The aim is to find the share of As replaced by P at which the maximum zone-centre vibration frequency of ScAs (rock salt) reaches 295.8 cm⁻¹, within 4.0 cm⁻¹. Calculations with PBEsol in Quantum ESPRESSO are used. The available settings are limited to 0, 25, 50, 75 and 100 %.

The first run, at 100 %, gives 331.5 cm⁻¹. With the value of the first run too high at the extreme setting, the search can proceed in one direction only. It continues with 75 %, giving 311.6 cm⁻¹. By linear estimate from the last two runs, the target lies at about 55 %. The run at 50 %, the nearest setting available, gives 294.6 cm⁻¹. This lies within the tolerance, and the search is complete.